**Volume per atom across crystals that contain scandium: looking for a match to the target**

The goal here is to find, among 10 crystals that contain scandium, one with a volume per atom of 13.139 Å³, within 0.300 Å³. Candidates were calculated one after another with SevenNet-l3i5 in SevenNet 0.13.0.

The mean atomic mass of every candidate is already known and is listed below.

```
candidate             mean atomic mass (u)
Sc2AlRuO6 (P4/mmm)                   31.40
ScCuTe2 (P3m1)                       90.93
Sc3Hf2N3O4 (Immm)                    49.82
ScTaSn2O6 (P4/mmm)                   55.93
Sc2TaNbFe2Ru2 (Pma2)                 84.70
ScGaN2 (P4/mmm)                      35.67
YScIn2N4 (Cm)                        52.44
ScGaO3 (P6_3/mmc)                    32.54
LaScAu2O4 (C2/m)                     80.23
ScAl3O6 (Cm)                         22.19
```

For crystals that contain scandium, previous calculations suggest a simple rule: where the mean atomic mass is higher, the volume per atom is mostly larger. The next candidate is picked accordingly.

The first candidate is Sc2AlRuO6, whose volume per atom comes out at 10.624 Å³. Below the target, so the search turns to a higher mean atomic mass. For Sc3Hf2N3O4, with a mean atomic mass of 49.82 u, the result is 13.168 Å³. That settles it. This crystal is the one looked for, after two runs in total.